## Setting the minimum direct gap of C (diamond) by varying the strain along [001] under uniaxial stress

Calculations with r2SCAN in VASP are used to find the strain along [001] under uniaxial stress at which the minimum direct gap of C (diamond) equals 5.58 eV within 0.04 eV. Only the settings 0, +1.5, +3 and +4.5 % are available for calculation, and no values in between can be run.

The first run, at 0 %, gives 5.84 eV.
The opening run, at the extreme setting, gave a value above the target. That leaves settings on a single side, and +3 % came next, with a result of 5.47 eV.
Drawing a straight line through the last two results puts the target near +2.1 %. The run at +1.5 %, the nearest setting, gives 5.65 eV.
The search ends without a match. The target of 5.58 eV lies between the results for +1.5 % and +3 %, which are adjacent settings, yet both miss the tolerance. Of the two, +1.5 % comes closest with 5.65 eV. Linear interpolation puts the target near +2.1 %.